Which biaxial strain in the (100) plane gives Ta2O5 (Cmmm) a volume per atom of 13.49 Å³, within 0.04 Å³? We address this with PBEsol calculations in GPAW 26.7.0. Calculations are available only at -2, -1, 0, +1 and +2 %.

We start at +2 %. This gives 14.20 Å³.

The current result is too high. It is known that stretching a crystal usually gives it more volume. This points to +1 %, which yields 14.02 Å³.

We draw a straight line through the last two results. It reaches the target at about -1.9 %. At -2 %, the nearest option, we obtain 13.47 Å³.

This is within the tolerance, so no further run is needed.